The task was to identify which of 15 crystals that contain sulfur has an elastic constant C12 of 10 GPa within 2 GPa. The elastic constant C12 was computed successively for individual candidates with MACE-MPA-0 in MACE 0.3.16. Earlier calculations provide the volume per atom for all candidates, as summarised below.

| candidate | volume per atom (Å³) |
|---|---|
| MgZn5S6 (R3) | 20.726 |
| Cd5TeSe2S2 (I-4m2) | 29.746 |
| HfWS4 (I-4) | 26.008 |
| Hf3Bi2S3 (P-62m) | 23.823 |
| LaGd3S6 (P3m1) | 24.942 |
| CaLu2S4 (spinel) | 25.766 |
| NaPt2S3 (R-3m) | 20.951 |
| ReWS6 (P4/m) | 21.156 |
| LiMnS2 (R-3m) | 15.957 |
| Zn2SnS3 (P3m1) | 23.665 |
| KFe2S6 (Fd-3m) | 20.140 |
| Zn2Cd2SO3 (P4/mmm) | 13.918 |
| MgHg4S5 (R3m) | 26.319 |
| K4SeS4 (P-43m) | 31.819 |
| Nb3CS2 (P-3m1) | 14.383 |

Earlier results for crystals that contain sulfur show that those with a larger volume per atom mostly have a lower elastic constant C12. This trend was used to guide the choice among the candidates.

For CaLu2S4, the first candidate, the calculation yields 55 GPa.

Since the result is too high, K4SeS4, whose volume per atom is larger at 31.819 Å³, was calculated next, giving 10 GPa.

The result lies within the tolerance, and this crystal is therefore the one sought.